The aim was to find the biaxial strain in the (10-10) plane at which the strain normal to the plane of ScAlO3 (R32) reached 1.25 %, within 0.10 %. Calculations with PBE in VASP were used. Runs were possible only at -1.5, -0.75, +0.75 and +1.5 %.

A first calculation at +0.75 % returned -0.56 %. It is known that a crystal that is stretched in a plane usually gets thinner across it. Because the current value was too low, -0.75 % was chosen next. It gave 0.58 %. A linear estimate from the last two runs put the target near -1.63 %. The run at -1.5 %, the closest setting available, gave 1.19 %. This was within the tolerance, and the search for 1.25 % ended after three runs.